The goal here is to find the strain along [010] under uniaxial stress at which CdSnO3 (Pnma) has an effective hole mass of 2.22 mₑ, within 0.02 mₑ. We answer this with PBE, using CP2K 2026.2. Before these calculations, the structures had been relaxed with another method, r2SCAN. The runs can only be made at the following settings: 0, +0.75, +1.5 and +2.25 %.

At 0 %, the first run gives a value of 2.03 mₑ. The first run used a setting at one end of the range, and its value came out too low. Only settings on one side remain, so the next run uses +1.5 %. It gives 2.23 mₑ. That is close enough to 2.22 mₑ, and no further runs are needed.